For LiZnAs (half-Heusler), which pressure gives a change in volume per atom of -13.2 %? A result within 0.5 % counts. We find out with PET-MAD-S 1.6+D3(BJ) in UPET. The calculations can be done at 4, 8, 12 and 16 GPa. No other settings are available.

Our first setting is 4 GPa. It gives -5.7 %. Since the first setting was at the end of the list and gave a value that is too high, the remaining settings all lie on one side. We take 8 GPa. The result is -10.1 %. A straight line through the last two runs reaches the target at about 10.8 GPa. The nearest available setting is 12 GPa. It gives -13.5 %. Good, that is within the tolerance. No more runs are needed.